# Finding a crystal with a set density among crystals that contain oxygen

The goal is a density of 3.20 g/cm³, to within 0.20 g/cm³, among 12 crystals that contain oxygen. Candidates are calculated one after another with PBE in the unnamed plane-wave code. The mean atomic mass of each candidate is already known:

| candidate | structure | mean atomic mass (u) |
|---|---|---|
| Pb3O2 | R-3m | 130.72 |
| HfO2 | rutile | 70.16 |
| MnO | I4mm | 35.47 |
| Si4O | P4/m | 25.67 |
| Rb5AlO4 | P-43m | 51.83 |
| Ti2TeO | P-3m1 | 59.83 |
| SnBi3O | P6/mmm | 152.33 |
| Ga3O | Cu3Au type | 56.29 |
| InCuO | Pmmn | 64.79 |
| SnO2 | Imm2 | 50.24 |
| SrO | P6_3/mmc | 51.81 |
| SrAlO | P4/mmm | 43.53 |

Earlier results for crystals that contain oxygen show that those with a higher mean atomic mass mostly have a higher density. This guides the choice of candidates. Ga3O comes first and gives 5.82 g/cm³. Above the target. Next is Si4O, whose mean atomic mass is lower at 25.67 u, with a result of 3.16 g/cm³. This crystal matches the target value 3.20 g/cm³, so the search stops after two runs.